The question is which of 12 crystals that contain bromine has a band gap of 3.863 eV, within 0.200 eV. We calculate the band gap with AM05 in SIESTA, one candidate at a time. The table below lists the formation energy of each candidate, taken from earlier calculations.

| candidate | formation energy (eV/atom) |
|---|---|
| CuAg3Br4 (P-43m) | −0.3036 |
| KBrO3 (P2_1/m) | −0.6305 |
| La2B4BrClO8 (P1) | −2.7189 |
| KSnI2Br (P4/mmm) | −1.1342 |
| K2FeCuBr6 (P4/mmm) | −1.0184 |
| Cs4IBr3 (Im-3m) | −1.9977 |
| BaSbBr (Fdd2) | −1.1010 |
| KCaIBr2 (Pmma) | −2.0386 |
| Rb2CdPbBr6 (P4/mmm) | −1.3389 |
| CsLi3Br4 (Pm-3m) | −1.5104 |
| AuSbAsBr (R3m) | 0.0501 |
| Sr4IBr7 (Cm) | −2.2335 |

Among crystals that contain bromine, a higher formation energy has mostly gone together with a smaller band gap in earlier results. That trend helps decide which candidate to try next. A first run for K2FeCuBr6 yields 0.000 eV. Since the value is too low, we picked La2B4BrClO8, which has a lower formation energy of −2.7189 eV/atom. The result is 3.939 eV. The result lies close enough to 3.863 eV, which makes this crystal the one we wanted. The search ended after two runs.